This search asks which biaxial strain in the (100) plane gives ZrTiO4 (Cmmm) a volume per atom of 11.01 Å³, with a tolerance of 0.03 Å³. The answer comes from a series of calculations with LDA in SIESTA 5.4.2. Only -1.6, -0.8, 0, +0.8 and +1.6 % are available as settings for the runs, and any answer must be chosen from among them.

Our first calculation, at 0 %, yields 11.27 Å³.

Because the current value is too high, we need to push it the other way. Here a basic physical fact helps: stretching a crystal usually gives it more volume. Following it, we choose -0.8 % and obtain 11.14 Å³.

A linear estimate from the last two runs points to roughly -1.60 %. The nearest setting we can use is -1.6 %, which gives 11.00 Å³.

The result lies within the tolerance, which means the search is finished. Reaching 11.01 Å³ took three runs.